The energy above the undeformed crystal of GaP (zinc blende) as a function of uniaxial strain along z

The goal is an energy above the undeformed crystal of 8.0 meV/atom for GaP (zinc blende), within 0.4 meV/atom. We vary the uniaxial strain along z and calculate with r2SCAN in the unnamed code. Calculations are available only at +0.5, +1, +1.5, +2, +2.5 and +3 %.

Run one uses +2.5 % and gives 5.5 meV/atom. The current result is too low. It is known that the energy rises as the crystal is deformed further. The search therefore moves to +3 %, which gives 7.9 meV/atom. The result lies within the tolerance. The search ends after two runs.